**A target surface energy among films with (10-10) faces**

We now seek, among 12 films with (10-10) faces, a crystal with a surface energy of 2.55 J/m², allowing 0.09 J/m². The surface energy is obtained with SevenNet-l3i5+D3(BJ) in SevenNet 0.13.0 for one candidate after another. We begin from the mean nearest-neighbour distance of the candidates, available from earlier calculations and listed below.

```
candidate	crystal structure	film	mean nearest-neighbour distance (Å)
ZnTe(10-10)	P6_3mc	8.7 Å	2.5583
Al5GaN6(10-10)	P31m	9.4 Å	1.8515
Na2MgPb(10-10)	P6_3/mmc	13.4 Å	3.0686
AlN(10-10)	wurtzite	10.8 Å	1.8443
InN(10-10)	wurtzite	12.3 Å	2.1272
Si5PbC6(10-10)	P31m	4.8 Å	1.8347
GaP(10-10)	wurtzite	9.9 Å	2.3241
ZnO(10-10)	wurtzite	5.7 Å	1.8996
AlP(10-10)	wurtzite	13.4 Å	2.3335
InSb(10-10)	wurtzite	3.9 Å	2.8506
CdS(10-10)	wurtzite	7.2 Å	2.4742
GaInS3(10-10)	R32	5.5 Å	2.3137
```

Among films with (10-10) faces, a larger mean nearest-neighbour distance has mostly gone together with a lower surface energy in earlier results, and the search makes use of this.

The search starts with GaInS3(10-10). Its surface energy is 0.30 J/m². To bring the value up, we move to a smaller mean nearest-neighbour distance and take Si5PbC6(10-10), at 1.8347 Å. The calculation gives 2.95 J/m². Joining the last two results by a straight line, we expect the target at a mean nearest-neighbour distance of about 1.9070 Å. Among those left, ZnO(10-10) (1.8996 Å) is nearest and gives 1.08 J/m². The result lies below the target. We therefore turn to a crystal with a smaller mean nearest-neighbour distance, namely AlN(10-10) (1.8443 Å), and obtain 2.60 J/m². The result meets the target of 2.55 J/m² within the tolerance, and this crystal is the one sought.